Runs with r2SCAN in Quantum ESPRESSO 7.5 determine at which biaxial strain in the (10-10) plane the minimum direct gap of AlN (wurtzite) equals 4.252 eV, within 0.020 eV. The crystal structures come from a prior relaxation with PBEsol. The search is limited to the settings 0, +1, +2 and +3 %.

The first run, at 0 %, gives 4.668 eV.

The first run uses a setting at the end of the available range and gives a value that is too high. Only settings on one side remain, so the next run uses +2 %, which gives 4.476 eV.

Since the last step did not go far enough, the next run lies beyond it, at +3 %, and gives 4.259 eV.

That is within the tolerance, which ends the search after three runs.